Here the question is at what thickness of a film with (100) faces the mean nearest-neighbour distance of WO3 (P4/ncc) comes to 1.7830 Å within 0.0020 Å, and it is answered by PBEsol calculations run in VASP. Only the settings 5.3, 7.9, 10.5 and 13.2 Å were accessible in the calculations.

At 5.3 Å, the initial value is 1.7712 Å. At the outermost setting the value already fell short of the target, which leaves settings on one side only. Of these, 7.9 Å is run next, with a result of 1.7837 Å. With this value inside the tolerance, the search is complete.